## Finding the strain along [1-100] under uniaxial stress at which Ni (hcp) attains a chosen volume per atom

This section concerns the strain along [1-100] under uniaxial stress needed for the volume per atom of Ni (hcp) to reach 10.14 Å³, within a tolerance of 0.01 Å³. I ran LDA calculations in CP2K at successive settings. Calculations can be carried out only at the following settings: -1.6, -0.8, 0, +0.8 and +1.6 %.

My first run used 0 % and gave a value of 10.11 Å³. It is known that stretching a crystal usually gives it more volume. As my value so far was too low, I moved to +1.6 %, where the calculation gave 10.17 Å³. The last two runs, joined by a straight line, point to about +0.80 %. At +0.8 %, the closest available setting, I obtained 10.14 Å³. The result agrees with the target within the tolerance, and the search was complete after three runs.